### Biaxial strain in the (001) plane and the effective hole mass of Na2La2Si3O10 (I4/mmm)

Calculations with r2SCAN in VASP were run to find the biaxial strain in the (001) plane that brings the effective hole mass of Na2La2Si3O10 (I4/mmm) to 1.259 mₑ, within 0.006 mₑ. For this search, the permitted settings are -2.4, -1.6, -0.8 and 0 % and no others.

With the first setting, 0 %, the value is 1.277 mₑ. Because the opening run already used the outermost setting and came out too high, the search could move in one direction only. The next run used -1.6 %, with the result 1.243 mₑ.

According to a straight line through the last two runs, about -0.85 % should meet the target. The run at -0.8 %, the closest setting, gives 1.260 mₑ. The target of 1.259 mₑ is met within the tolerance, and no further runs are needed.